**How we set the density of Zn4SeS3 (Pmm2) by changing the share of Zn replaced by Mg**

The question was at which share of Zn replaced by Mg the density of Zn4SeS3 (Pmm2) would reach 3.396 g/cm³, within 0.080 g/cm³, and we answered it with PBEsol calculations in GPAW. Only the settings 0, 25, 50 and 75 % are admissible for the calculations.

We started at 0 % and got 4.540 g/cm³.

That first run, at the outermost setting, gave a value that was too high. Nothing lay past it, so we went the other way to 50 %, and the result was 3.401 g/cm³.

That fell inside the tolerance, and we were done after two runs.